### Search among crystals of space group C222 for a wanted density of states near the Fermi level

Calculations with LDA in GPAW 26.7.0 were run one candidate at a time to find which of 12 crystals of space group C222 had a density of states near the Fermi level of 0.43 states/eV per atom, within 0.01 states/eV per atom. All structures used here had first been relaxed with PBEsol.

The table below gives the mean atomic mass of every candidate, which was known beforehand.

| candidate | mean atomic mass (u) |
|---|---|
| In8CdNi | 109 |
| NbW2Si6 | 70 |
| AuSn8Sb | 127 |
| InPd2Ge | 100 |
| NiAuSn8 | 121 |
| AuPdBi4Sb4 | 163 |
| SiGePb2 | 129 |
| SiGeSn2 | 85 |
| AgAuSn8 | 125 |
| CdNiBi8 | 184 |
| Ta2NbSi6 | 69 |
| CdNiGe8 | 75 |

The choice of the next candidate followed earlier results for crystals of space group C222, in which a higher mean atomic mass was mostly accompanied by a higher density of states near the Fermi level. First, SiGePb2 was calculated, giving a density of states near the Fermi level of 0.48 states/eV per atom. Since the value was too high, the next candidate had a lower mean atomic mass. This was InPd2Ge, with a mean atomic mass of 100 u, and it gave 0.49 states/eV per atom. Against expectation from the rule of thumb, the value for InPd2Ge moved away from the target, so other factors besides mean atomic mass played a part. The search was continued. Because the last result was too high, CdNiGe8, with a lower mean atomic mass of 75 u, was calculated next and gave 0.39 states/eV per atom. A linear estimate based on the last two results gave a mean atomic mass of about 85 u. SiGeSn2, with 85 u, came nearest of the candidates left and gave 0.42 states/eV per atom. This crystal met the requirement, and no further candidates were checked.